The target is an ionisation energy of 6.2 eV, within 0.1 eV, and the candidates are 10 films with (0001) faces. Calculations with PBE in GPAW are run for one of them at a time. The structures used here were not relaxed with the same method. They had been relaxed earlier with PBEsol.

The following table lists the band gap for each candidate, taken from earlier calculations.

```
candidate       crystal structure                    film  band gap (eV)
Bi(0001)                     R-3m                   3.9 Å            0.4
SnO2(0001)                 P3_221                   6.3 Å            1.4
Na3Bi(0001)              P6_3/mmc                   9.6 Å            0.2
Ga2O3(0001)                  R-3c                   4.5 Å            2.4
Si5Se2O8(0001)                  –  9 Å, Se at the surface            2.4
CO2(0001)                  P3_221                   6.1 Å            5.1
Si2SO3(0001)                    –   7 Å, S at the surface            3.1
TiZnO3(0001)                  R-3                   9.2 Å            3.2
Al3InO6(0001)                   –  9 Å, In at the surface            2.0
CaCd2Sb2(0001)                  –  8 Å, Cd at the surface            0.7
```

Among films with (0001) faces, a larger band gap has mostly gone with a higher ionisation energy in earlier results. We use this to decide which candidate to try.

1. We start with Al3InO6(0001), which gives 4.4 eV.
2. The value falls short, so we go to Si2SO3(0001), whose band gap of 3.1 eV is larger. We obtain 6.8 eV.
3. Too high. The next candidate, Ga2O3(0001), has a smaller band gap of 2.4 eV and gives 6.2 eV.

So this is the crystal in question, and no further candidates need to be checked.